# Finding the right band gap among crystals of three elements

The task is to find, among 10 crystals of three elements, one with a band gap of 1.5 eV, give or take 0.1 eV. Candidates are calculated one by one with PBEsol+D3(BJ) in PySCF. The crystal structures had already been relaxed with PBE before these calculations were made. The table below gives the mean atomic mass, already known, for each of the candidates.

```
candidate        mean atomic mass (u)
SnSiO4 (P6_3)                      35
InAgSe2 (I-42d)                    95
Cd2P3Cl (C2/c)                     59
BaSbCl (Cc)                        98
Al4As3P (P-43m)                    45
Zn2TeS (P-4m2)                     73
GaAlP2 (P-4m2)                     40
KBH4 (F-43m)                        9
Al4Sb3P (P-43m)                    63
GaAlP2 (R3m)                       40
```

Previous results for crystals of three elements suggest a useful rule: where the mean atomic mass is higher, the band gap is mostly smaller. The search makes use of this.

We start with SnSiO4, which gives 2.9 eV. Since the value is above the target, a crystal with a higher mean atomic mass comes next. Cd2P3Cl, whose mean atomic mass is 59 u, yields 1.1 eV. Too low, so we turn to a lower mean atomic mass, choosing Al4As3P (45 u), which gives 1.2 eV. That is too low, so the next candidate should have a lower mean atomic mass: GaAlP2 (P-4m2), with 40 u. It gives 1.5 eV. This is the crystal being sought, so the search ends here.